The question is at which biaxial strain in the (010) plane the band gap of Ga2InSbP2 (Imm2) reaches 0.34 eV, within 0.01 eV. Calculations with r2SCAN in VASP 6.6.1 answer it. The available settings are limited to 0, +0.5, +1 and +1.5 %.

The search starts at 0 %. The result is 0.37 eV. With the starting setting at the edge of what is available and its result above the target, the search can only proceed in one direction. It moves to +0.5 %, where the calculation returns 0.34 eV. This value is close enough to 0.34 eV. The search ends after two runs.